We want the number of layers at which SnS2 (CdI2 type) has a band gap of 1.259 eV, give or take 0.010 eV. To find it we run vdW-DF-cx calculations with SIESTA. All crystal structures had been relaxed with PBE+D3(BJ) before these calculations were run. What we have to work with is a fixed set of settings, namely 1, 2, 3 and 5 layers.

The first run is at 3 layers, and it comes out at 1.387 eV.

That is too high, and from a single run we can't tell which way to move, so the second run goes at 5 layers. It gives 1.254 eV.

So we have hit the target of 1.259 eV within the tolerance, and it took two runs in total.